The maximum atomic spin moment of YFe2 (cubic Laves) should come to 1.891 μB, within 0.007 μB. Calculations in GPAW with PBE show at which biaxial strain in the (111) plane this happens. Runs are possible only at -4.5, -3, -1.5 and 0 %.

At 0 %, the first result is 1.934 μB.

The opening run takes an extreme setting. Its value comes out too high, so only the settings on one side stay in play. Next is −1.5 %, which gives 1.895 μB. The result is close enough to the target of 1.891 μB. The search stops here.